The target is a band gap of 1.372 eV ± 0.020 eV for Ag2SO4 (Fddd). The thickness of a film with (001) faces is varied and each setting is evaluated with PBE in VASP. Calculations are available only at the following settings: 6.1, 9.2, 12.3 and 15.3 Å.

The first setting, 6.1 Å, yields 1.714 eV.

With the first result, obtained at the end of the range, exceeding the target, the remaining candidates all lie on one side. 12.3 Å follows and yields 1.380 eV.

With this result inside the tolerance, the search concludes after two runs.